Aim: to find the strain along [100] under uniaxial stress at which the effective electron mass of Y3Al2GaIn2N8 (Cm) reaches 0.513 mₑ, within 0.010 mₑ. Method: LDA calculations in CP2K 2026.2. The crystal structures had been relaxed beforehand with PBEsol. The protocol allows calculations at -1.2, 0, +1.2 and +2.4 % and at no intermediate or further settings.

An initial run at 0 % returns 0.476 mₑ. The result lies below the target. A single run cannot indicate the direction of change, so a second is made at +2.4 %, returning 0.690 mₑ. Since the target falls between the values at 0 % and +2.4 %, +1.2 % is chosen next and yields 0.511 mₑ. That lies within the tolerance, and no further runs are needed. By interpolation between the runs, the setting for exactly 0.513 mₑ is about +1.21 %.